## Using pressure to adjust the volume per atom of Ga2O3 (corundum)

For Ga2O3 (corundum), the volume per atom depends on the pressure. We look for the setting that gives 8.33 Å³, within 0.10 Å³, using r2SCAN in the unnamed code. Not every setting can be computed. The runs are limited to -2, -1, 0, 3, 7, 15, 30, 50, 75 and 100 GPa.

We start at 0 GPa. The result is 9.64 Å³. Here the result is too high. Since pressure lowers the volume per atom, we can tell where to look rather than guess. The next run uses 50 GPa, and it yields 8.27 Å³. That value is near enough to the target, so we stop after two runs. For exactly 8.33 Å³, interpolation between the runs suggests a setting of about 47.81 GPa.